# Finding the wanted transverse speed of sound among crystals of space group Cm

The task is to find, among 11 crystals of space group Cm, a crystal with a transverse speed of sound of 2.1 km/s, to within 0.1 km/s. Each candidate is calculated separately with PET-OMat-S in UPET.

Previous calculations provide the mean nearest-neighbour distance of each candidate. The table lists them.

```
candidate	mean nearest-neighbour distance (Å)
Al5Co4Au	2.4287
ZnCd3Te2Se2	2.6484
Al3GaB2As6	2.2594
GaIn4Sb2As3	2.6510
Si3Ge3Sn2	2.4887
Zr3Hf5S4	2.6403
ZrHf2Ti2N5	2.1841
YScN2	2.3093
Zn3PbTe2SeS	2.5358
SiGe5C4	2.0204
Cd5PbS6	2.5856
```

Earlier results for crystals of space group Cm suggest a rule. Those with a larger mean nearest-neighbour distance mostly show a lower transverse speed of sound, and this steers the choice. The search begins with SiGe5C4, which gives 4.5 km/s. This is too high, so the next candidate has a larger mean nearest-neighbour distance: Al5Co4Au, with 2.4287 Å. It gives 2.9 km/s. Drawing a straight line through the last two results gives a mean nearest-neighbour distance of about 2.6328 Å for the target. Next, then, is Zr3Hf5S4 (2.6403 Å), with 2.6 km/s. The result exceeds the target. We pick a crystal with a larger mean nearest-neighbour distance, GaIn4Sb2As3 at 2.6510 Å, and obtain 2.1 km/s. GaIn4Sb2As3 meets the target with 2.1 km/s. The search took four runs.